A value of the biaxial strain in the (001) plane is looked for at which the volume per atom of NiPdPtRu3 (Pmm2) lies within 0.020 Å³ of 14.301 Å³. The calculations are done in the chgnet package with CHGNet 0.3.0. Calculations can be run only at the following settings: -1, 0, +1 and +2 %.

A value of 14.163 Å³ is found in the first run, which is made at +1 %.
The result obtained so far is too low. This can be corrected by using the fact that stretching a crystal usually gives it more volume. On that basis +2 % is chosen, giving 14.295 Å³.
The result is close enough to the target, 14.301 Å³, and no further runs are needed. In total, two runs were made.